Using MACE-MPA-0 in MACE, we calculate the Young's modulus of 16 crystals that contain gallium one at a time until one comes to 62.90 GPa, within 10.00 GPa. From earlier calculations, the candidates have these values of volume per atom:

| candidate | volume per atom (Å³) |
|---|---|
| GaIn3SbN3 (Pmm2) | 18.052 |
| AlGa2P3 (P3m1) | 20.940 |
| GaIn4Sb4P (Cm) | 32.555 |
| Ga2In2Sb3N (R3m) | 27.660 |
| Mg2Al3GaO8 (Cm) | 10.336 |
| Al6GaInN8 (C2/m) | 9.257 |
| ScGaAg2S4 (I-42m) | 23.380 |
| Ga3Au (Amm2) | 18.850 |
| AlGa3Cu4O8 (P-3m1) | 11.158 |
| Ga6BiSbAs4 (Pmn2_1) | 26.184 |
| AlGa2N3 (P-3m1) | 9.268 |
| Al2Ga3InAs3N3 (P31m) | 17.123 |
| AlGa3In2As5P (Cm) | 25.080 |
| Ga2B3P5 (Imm2) | 14.610 |
| Ga4Co3Ir (Im-3m) | 12.695 |
| Al2GaInO6 (P-3m1) | 10.533 |

The choice is guided by what earlier results show for crystals that contain gallium, namely that a larger volume per atom mostly comes with a lower Young's modulus.

1. The search begins with AlGa2N3, which gives 318.25 GPa.
2. That is too high, so next we take a crystal with a larger volume per atom: Ga2In2Sb3N, whose volume per atom is 27.660 Å³. It gives 49.48 GPa.
3. A linear estimate based on the last two results suggests a volume per atom of about 26.742 Å³. We therefore calculate Ga6BiSbAs4, whose volume per atom of 26.184 Å³ is the nearest remaining, and find 63.80 GPa.

This is the crystal we were looking for, and the search ends here.